Which of 12 crystals of 5 elements has a minimum direct gap of 4.29 eV, within 0.10 eV? This is answered by calculating the minimum direct gap of one candidate at a time, with r2SCAN in VASP 6.6.1.

The following table collects the formation energy of the candidates, as found in earlier calculations.

| candidate | structure | formation energy (eV/atom) |
|---|---|---|
| SnP2H5CI3 | Amm2 | -0.02 |
| AlGaIn3As3P2 | Cm | -0.44 |
| MgCdGeSnO6 | R3 | -1.96 |
| Ba4Y2ScInSe10 | Cm | -2.08 |
| AlGaIn2AsP3 | Cm | -0.47 |
| SrCaHfPbO6 | F-43m | -2.71 |
| NaLiHf4Bi2O12 | Pm | -2.96 |
| Cs3RbLi2In2Br12 | R3m | -1.73 |
| LuScAlInO6 | R3 | -3.16 |
| ZnCuAgSiSe4 | I-4 | -0.45 |
| Mg4Hg2Te4SeS | C2 | -0.83 |
| NaGaHg2Se3S | Cm | -0.63 |

Among crystals of 5 elements, earlier results suggest that the minimum direct gap mostly falls as the formation energy rises. The search uses this to choose the next candidate. First, NaLiHf4Bi2O12 is calculated. Its minimum direct gap is 4.10 eV. Too low, so the next choice is LuScAlInO6, whose formation energy is lower (-3.16 eV/atom). The result is 4.31 eV. This crystal meets the target of 4.29 eV, which ends the search.